Runs with SevenNet-0 in SevenNet are used to find the share of N replaced by C at which the lattice parameter c of Zr3HfN4 (C2/m) equals 5.659 Å within 0.002 Å. Calculations are available only at the following settings: 0, 6.25, 12.5 and 25 %.

We start at 0 % and obtain 5.639 Å. The opening run took the outermost setting and fell short of the target. This leaves a single direction open. Moving to 12.5 % gives 5.653 Å.

Continuing in the same direction, the run at 25 % yields 5.664 Å. No setting meets the tolerance. The target of 5.659 Å lies between the results for the neighbouring settings 12.5 % and 25 %, but neither is close enough. The nearer one is 25 %, with 5.664 Å. A straight line between the two results reaches the target at about 19.3 %.